Goal: a basal-plane lattice thermal conductivity at 300 K of 57 W/(m K), within 2 W/(m K), among 9 crystals that contain magnesium. Candidates are calculated singly with PBEsol in Quantum ESPRESSO.

From earlier calculations, the candidates have the following Debye temperatures:

```
candidate  structure  elastic Debye temperature (K)
MgZnO2          P3m1                          463.1
MgCdTe2        P-4m2                          168.2
MgAlInO4         R3m                          551.6
Mg3ZnO4       P4/mmm                          773.8
MgZn2O3         P3m1                          432.5
MgSe       NiAs type                          350.8
MgGeN2         I-42d                          617.0
MgPbSe2         R-3m                          246.0
MgZnO2         P-6m2                          506.1
```

Earlier results for crystals that contain magnesium show that those with a higher Debye temperature mostly have a higher basal-plane lattice thermal conductivity at 300 K. This guides the choice of the next candidate.

First comes MgZnO2 (P3m1), whose basal-plane lattice thermal conductivity at 300 K is 45 W/(m K). Too low, so we move to a higher Debye temperature. For MgGeN2, with 617.0 K, the result is 58 W/(m K). This crystal is the one sought, and the search ends.